Searching among crystals of four elements for a crystal with a given volume per atom

I search 15 crystals of four elements for a volume per atom of 11.566 Å³, allowing 0.600 Å³. One candidate at a time, I compute the volume per atom with PBE in VASP 6.6.1.

Known in advance is the mean atomic mass of each candidate, as follows.

| candidate | structure | mean atomic mass (u) |
|---|---|---|
| Ge3SnSe2S2 | Imm2 | 69.83 |
| MnFeC2O6 | R-3 | 23.08 |
| NbVWSi6 | P2 | 55.13 |
| Nd3Al6Fe2Co | R-3m | 63.77 |
| TaNb5Al4Mo6 | C2 | 83.07 |
| Al2NiCu2Ag | P4mm | 57.94 |
| AlGa4InAs6 | C222 | 72.52 |
| MgZnAl4O8 | F-43m | 23.26 |
| Cr4PtPC2 | Ibam | 57.26 |
| Ti3Ta3Si2B | P31m | 83.71 |
| Cs2SnH6O6 | R-3 | 32.44 |
| Mg2ZnGeO4 | P4mm | 31.33 |
| TiZnSbN | P3m1 | 62.25 |
| BaSrCd4As4 | P-3m1 | 97.43 |
| AlIn4As4P | I4mm | 81.69 |

Earlier results for crystals of four elements show that those with a higher mean atomic mass mostly have a larger volume per atom. I use this to choose the next candidate.

The first candidate is BaSrCd4As4. Its volume per atom is 27.410 Å³. The result is above the target. Next I try Cs2SnH6O6, whose mean atomic mass is lower (32.44 u), and obtain 13.613 Å³. Too high. I move to a lower mean atomic mass and choose MgZnAl4O8 (23.26 u), which gives 9.744 Å³. The straight line through the last two results crosses the target at a mean atomic mass of about 27.58 u. I therefore calculate Mg2ZnGeO4 (31.33 u), which gives 11.961 Å³. The result is within the tolerance, so this is the crystal I wanted.